**Screening crystals that contain strontium for a chosen band gap**

Goal: find, among 11 crystals that contain strontium, one with a band gap of 2.07 eV (±0.10 eV). Each candidate is calculated in turn with LDA in ABINIT 10.8.3.

Earlier calculations give the formation energy of each candidate:

| candidate | formation energy (eV/atom) |
|---|---|
| SrCu2O2 (I4_1/amd) | -1.5811 |
| SrHfO3 (cubic perovskite) | -3.7682 |
| BaSr2Hg3 (P-3m1) | -0.6149 |
| SrHf2PbO6 (P4/mmm) | -3.3245 |
| SrCaHf2O6 (Imm2) | -3.7995 |
| Sr2NbAlO6 (Fm-3m) | -3.4345 |
| Sr2VAlO6 (Fm-3m) | -3.2856 |
| Ba2SrHg3 (P-3m1) | -0.6068 |
| SrCaTi2O6 (Imm2) | -3.5640 |
| SrHfS3 (cubic perovskite) | -1.8405 |
| Sr3ZnO4 (Pm-3m) | -2.5286 |

Earlier results for crystals that contain strontium show that a higher formation energy mostly goes with a smaller band gap, which guides the choice here. First candidate SrHf2PbO6, result 3.31 eV. Too high. A higher formation energy should help, so Sr3ZnO4 (-2.5286 eV/atom) comes next and yields 0.00 eV. Joining the last two results by a straight line, the target falls at a formation energy of about -3.0263 eV/atom. Next is Sr2VAlO6, at -3.2856 eV/atom: 1.33 eV. Short answer: no hit. If the results so far and the search rule hold, the wanted crystal should have its formation energy between -3.3245 eV/atom and -3.2856 eV/atom, and the untried candidates all lie outside that range. Closest result: Sr2VAlO6 with 1.33 eV.